Of 14 crystals that contain lead, one was sought with a maximum zone-centre phonon frequency without LO shift of 272 cm⁻¹, within 20 cm⁻¹. The maximum zone-centre phonon frequency without LO shift was calculated candidate by candidate, using PBE in GPAW. Values of bulk modulus from earlier calculations, one per candidate:

```
candidate         structure  bulk modulus (GPa)
CsPbF3     cubic perovskite               38.96
MoGePbO6               P312               95.39
SnPbTe2                R-3m               38.58
Ca2PbF6               P-3m1               72.09
YPbPS                P4/mmm               69.86
La2TiPbO6               R-3               92.91
Ge3Pb                  Cmcm               44.51
Ge7Pb                  Pmm2               51.83
SnPbO3     cubic perovskite              148.66
Sr2HfPbO6             Fm-3m              137.55
SiPb            zinc blende               41.53
GePb3                 P-4m2               30.31
Ba2SnPbO6             Fm-3m              116.83
SrTi2PbO6              Pmm2               57.69
```

Previous results for crystals that contain lead had shown that the maximum zone-centre phonon frequency without LO shift was mostly higher where the bulk modulus was higher. This was used to pick candidates.

Started with Ba2SnPbO6, which gave 665 cm⁻¹.

Too high, so a crystal with a lower bulk modulus was taken next: SrTi2PbO6 (bulk modulus 57.69 GPa). It gave 745 cm⁻¹.

The run on SrTi2PbO6 did not follow the rule of thumb and took the result away from the target. Other factors besides the bulk modulus were at work. The search went on. Result too high. Moved to a lower bulk modulus with SnPbTe2 (38.58 GPa): 104 cm⁻¹.

Linear estimate from the last two results: target at a bulk modulus of about 43.59 GPa. Closest remaining candidate was Ge3Pb (44.51 GPa). Result: 245 cm⁻¹.

Result too low. Moved to a higher bulk modulus with Ge7Pb (51.83 GPa): 265 cm⁻¹.

That matched the target of 272 cm⁻¹ within the tolerance, and the search among crystals stopped here.